The band gap of crystals that contain sulfur and the choice of a candidate

Here the task is to find, among 11 crystals that contain sulfur, a crystal with a band gap of 2.47 eV, within 0.07 eV. The band gap is calculated in GPAW 26.7.0 with HSE06@PBE, candidate by candidate. Relaxation of the crystal structures had been done with rev-vdW-DF2 before the present calculations. The search can draw on the mean atomic mass of each candidate, already known and given in the table below.

```json
[
  {"candidate": "Sn8Te2Se5S", "structure": "Pm", "mean atomic mass (u)": 102},
  {"candidate": "Ge2SbS2I3", "structure": "Cmcm", "mean atomic mass (u)": 89},
  {"candidate": "Sn2S3O12", "structure": "R-3", "mean atomic mass (u)": 31},
  {"candidate": "WMo3Se4S4", "structure": "Pm", "mean atomic mass (u)": 76},
  {"candidate": "Ge4Te3S", "structure": "Pm", "mean atomic mass (u)": 88},
  {"candidate": "WMoSe2S2", "structure": "P-6m2", "mean atomic mass (u)": 84},
  {"candidate": "Mo4Te4SeS3", "structure": "Pm", "mean atomic mass (u)": 89},
  {"candidate": "GePbS3", "structure": "P2_1/c", "mean atomic mass (u)": 75},
  {"candidate": "MgCdS2", "structure": "P-6m2", "mean atomic mass (u)": 50},
  {"candidate": "CdSnP2S6", "structure": "R3", "mean atomic mass (u)": 49},
  {"candidate": "GaGe2BiS5", "structure": "P3m1", "mean atomic mass (u)": 65}
]
```

Since earlier results for crystals that contain sulfur mostly pair a higher mean atomic mass with a smaller band gap, the candidates are chosen accordingly.

First, Mo4Te4SeS3 is calculated. Its band gap comes out as 1.00 eV. Too low a result calls for a lower mean atomic mass. The choice falls on GaGe2BiS5, whose mean atomic mass is 65 u, and it gives 0.74 eV. The rule of thumb fails for GaGe2BiS5, whose result lies further from the target. Other things besides the mean atomic mass matter, and the search continues. Since the value is too low, Sn2S3O12 is chosen next for its lower mean atomic mass of 31 u. It yields 4.19 eV. A straight line through the last two results suggests a mean atomic mass near 48 u. CdSnP2S6, at 49 u, is the nearest remaining candidate and yields 2.47 eV. The result agrees with 2.47 eV within the tolerance, which identifies this crystal as the one sought.